This entry tracks a search for the strain along [010] under uniaxial stress that brings the maximum zone-centre phonon frequency without LO shift of AlSb (Cmcm) to 259.8 cm⁻¹, within 0.5 cm⁻¹, using PBEsol calculations in VASP 6.6.1. Calculations are available only at the following settings: -3, -1.5, 0, +1.5 and +3 %.

At 0 %, the starting point, the result is 254.2 cm⁻¹. This falls short of the target, but a single run cannot tell which way to go. A second run at +1.5 % gives 258.5 cm⁻¹. That moved toward the target without reaching it. Going further, to +3 %, gives 259.8 cm⁻¹. That is close enough to the target of 259.8 cm⁻¹, and the search ends.